Calculations with PW91 in VASP are used to find which of 11 films that contain tin has an ionisation energy of 4.46 eV, within 0.10 eV. They are made for one candidate at a time. The geometry of each crystal comes from an earlier relaxation with PBEsol, which is a different method from the one used here. We begin from the band gap of the candidates, available from earlier calculations and listed below.

```
candidate	crystal structure	film	band gap (eV)
SiGeSn2(11-20)	R3m	8.5 Å, H-capped	0.7
SiSnSeO3(010)	–	9 Å, Se at the surface	0.7
SiGe4Sn(11-20)	P3m1	8.2 Å, H-capped	1.0
SnPbTeS(11-20)	R3m	4.3 Å	1.2
SnO2(100)	rutile	4.8 Å	1.9
Ge2SnTe2Se(010)	Cm	4.2 Å	0.5
Sn2TeS(11-20)	R-3m	4.3 Å	1.1
GeSnO4(010)	P2_1/c	7.0 Å	1.9
Ca2SnO4(010)	Pbam	14.5 Å	2.8
SnPb4TeSe4(11-20)	R3m	4.3 Å	1.3
SnSiO4(100)	P-42_1m	8.9 Å	2.0
```

Among films that contain tin, a larger band gap has mostly gone together with a higher ionisation energy in earlier results, and the search makes use of this.

1. For Sn2TeS(11-20), the first candidate, the calculation gives an ionisation energy of 4.80 eV.
2. Too high. Following the rule of thumb, we choose SiGeSn2(11-20), whose band gap of 0.7 eV is smaller, and find 4.57 eV.
3. A linear estimate from the last two results places the target near a band gap of 0.5 eV. The closest candidate left is Ge2SnTe2Se(010), with 0.5 eV. It yields 4.49 eV.

Since the result is within the tolerance, the search has found its crystal.